### Screening of crystals that contain antimony for a target effective electron mass

We searched 11 crystals that contain antimony for a crystal whose effective electron mass equals 0.26 mₑ to within 0.03 mₑ, calculating one candidate at a time with r2SCAN in VASP 6.6.1. For each candidate, the band gap was already available from earlier calculations and is listed here.

```
candidate	band gap (eV)
Cs3Sb (Fm-3m)	1.247
GaSb (zinc blende)	0.385
Ga6In2SbAsP6 (P1)	1.045
K3SbCl6 (Fm-3m)	3.683
Al3Ga3Sb2As4 (Cm)	1.045
Al4In2SbAs3P2 (Cm)	1.245
NaIn3Sb2Te2 (P-4m2)	0.471
PbSb2O6 (R-3m)	2.963
MgGeSb2 (I-42d)	0.662
Al2GaIn2Sb5 (Cm)	0.738
Li2BiSbO6 (P4/m)	0.498
```

The choice was guided by earlier results for crystals that contain antimony, in which a larger band gap mostly went with a larger effective electron mass.

A first calculation for Al4In2SbAs3P2 yielded an effective electron mass of 0.14 mₑ.

Since the value fell short of the target, the next candidate had a larger band gap. This was Cs3Sb (1.247 eV), which gave 0.19 mₑ.

The next candidate, PbSb2O6, was chosen for its larger band gap of 2.963 eV, because the previous value was too low. It gave 2.73 mₑ.

The search ended without a match. From the results obtained and the rule that guided the search, the band gap of the wanted crystal was expected to lie between 1.247 eV and 2.963 eV, but none of the untried candidates fell in that range. The closest result was that of Cs3Sb, at 0.19 mₑ.